AlN (wurtzite): adjusting share of Al replaced by In to reach a set lattice parameter c

To find the share of Al replaced by In at which the lattice parameter c of AlN (wurtzite) comes to 4.990 Å within 0.040 Å, we ran PBE+D3(BJ) calculations in CP2K 2026.2. Runs were only possible at 0, 25, 50, 75 and 100 %.

At 75 %, the first calculation gave 5.652 Å. Because the value was too high and one run gave no direction, we made a second run at 50 %. It came out at 5.491 Å. Still short of the target, though moving the right way. We went on to 25 %, which gave 5.250 Å.

The last step went the right way but not far enough, so the next run was at 0 %, further on. It gave 4.973 Å. With that, the target was met and the search was closed. Between the runs, interpolation placed exactly 4.990 Å at about 1.5 %.